## Searching crystals that contain antimony for a target band gap

In this exercise, the band gap of 9 crystals that contain antimony is calculated one candidate at a time, using HSE06@PBE in GPAW, until one comes within 0.100 eV of 0.740 eV. Structural relaxation was done beforehand, with PBEsol. For every candidate, the mean atomic mass is already known and is given in the following table.

| candidate | mean atomic mass (u) |
|---|---|
| Y2NbSbO8 (C2) | 43.4 |
| BaSrSb4O12 (P2/m) | 50.2 |
| AlGa2InSb2As2 (Pm) | 84.3 |
| AlSb (zinc blende) | 74.4 |
| AlGaIn2Sb4 (Pm) | 101.7 |
| Ca4SbAsSe (P3m1) | 62.3 |
| Al5GaSb6 (P31m) | 77.9 |
| Ga3SbAsP (Pmm2) | 72.8 |
| Al3SbAsP (Cm) | 51.4 |

Among crystals that contain antimony, a higher mean atomic mass has mostly gone with a smaller band gap in earlier results. This helps us decide which candidate to try.

Our first candidate, AlSb, gives 1.732 eV. To bring the value down, we pick a crystal with a higher mean atomic mass: AlGa2InSb2As2, at 84.3 u. This gives 0.798 eV. That matches the target of 0.740 eV within the tolerance, and the search is complete after two runs.